Biaxial strain in the (001) plane needed to reach a target volume per atom in CdTe (rock salt)

Using PBE in SIESTA, we determine at which biaxial strain in the (001) plane the volume per atom of CdTe (rock salt) comes to 28.338 Å³, within 0.030 Å³. Keep in mind that runs exist only for -0.5, 0, +0.5 and +1 %, so the answer must be one of these settings.

The search starts at 0 %, and the value there is 28.121 Å³.
The value so far is too low. Since stretching a crystal usually gives it more volume, the next setting to try is +0.5 %, which gives 28.325 Å³.
Since this lies within the tolerance, the search is finished.